## Memo: which of the films that contain zinc meets the wanted ionisation energy

Goal: among 14 films that contain zinc, find one with an ionisation energy of 3.3 eV within 0.1 eV. The ionisation energy is computed with AM05 in SIESTA for one candidate after another. Before these calculations, all structures had been relaxed with PBEsol. From earlier calculations I already have the band gap of every candidate. They are listed here.

| candidate | crystal structure | film | band gap (eV) |
|---|---|---|---|
| ZnHgS2(11-20) | P3m1 | 5.9 Å | 2.17 |
| Sr2Zn2SbAsF2(100) | – | 8 Å, Sb at the surface | 0.73 |
| Sr2Zn2BiAsF2(100) | – | 8 Å, Bi at the surface | 0.24 |
| Zn2GeSn2O8(100) | C2/m | 5.2 Å | 2.24 |
| SrZn2Sb2(11-20) | P-3m1 | 6.7 Å | 0.60 |
| MgZn2S3(100) | I-4m2 | 7.7 Å | 3.02 |
| ZnCdSe2(11-20) | R3m | 6.2 Å | 1.96 |
| ScZn2Te3H(11-20) | P-6m2 | 9.7 Å | 0.58 |
| Zn5Te2Se2S(11-20) | R3m | 4.1 Å | 3.06 |
| InGaZnO4(11-20) | R3m | 5.0 Å | 1.23 |
| Sr2Zn2AsPF2(100) | – | 8 Å, P at the surface | 1.46 |
| ZnSiN2(100) | Pna2_1 | 5.2 Å | 2.46 |
| SrZnAsF(100) | – | 8 Å, As at the surface | 1.39 |
| Zn2CdSeS2(100) | Imm2 | 7.9 Å | 2.19 |

For films that contain zinc, earlier results link a larger band gap to a higher ionisation energy in most cases. That guided which candidate I took.

For MgZn2S3(100), the first candidate, I get 6.2 eV.

The value lies above the target, which points to a smaller band gap. The next candidate is SrZnAsF(100), with 1.39 eV, and it yields 3.3 eV.

This is the crystal I was looking for, so the search ends here.